**Search for a specific minimum direct gap among crystals of space group Cm**

To find a minimum direct gap of 0.870 eV, within 0.090 eV, among 10 crystals of space group Cm, I ran r2SCAN calculations in VASP 6.6.1 for one candidate after another. The crystal structures had been relaxed with PBEsol before these calculations. The mean atomic mass is already known for all candidates:

| candidate | mean atomic mass (u) |
|---|---|
| AlGa2InP4 | 51 |
| Al5GaP3N3 | 28 |
| GaIn5As5P | 87 |
| MgZnPb3Te5 | 135 |
| Al2GaB2N5 | 22 |
| AlGaInSb3 | 96 |
| MgZn3O4 | 36 |
| AlInO3 | 38 |
| Al5GaP6 | 33 |
| Al6Sb3AsP2 | 55 |

For crystals of space group Cm, previous results indicate that the mean atomic mass and the minimum direct gap tend to move in opposite directions: where the mean atomic mass is higher, the minimum direct gap is mostly smaller. This informs the order of candidates.

The first candidate is GaIn5As5P, with a calculated minimum direct gap of 0.305 eV. Too low, so Al6Sb3AsP2 was next, as its mean atomic mass of 55 u is lower. The result was 0.857 eV. This crystal is accordingly the one that was being looked for, and no further candidates need to be examined.